For ZrN (rock salt), the share of Zr replaced by Hf was sought at which the shear modulus equals 162.42 GPa to within 0.60 GPa, using VASP 6.6.1 with PBEsol. The runs are restricted to the settings 0, 25, 50, 75 and 100 %.

Starting at 100 % gave 173.63 GPa. The first run was made at the extreme end of the available settings, and its result was too high. Only settings on one side therefore remain, and 50 % was taken next. It gave 168.30 GPa. The change was in the right direction but insufficient, and 25 % was therefore tried next, yielding 165.00 GPa. A linear estimate from the last two results places the target near 5 %. The closest available setting is 0 %, which gave 162.03 GPa. The required value of 162.42 GPa is reproduced within the tolerance. No further settings were tried.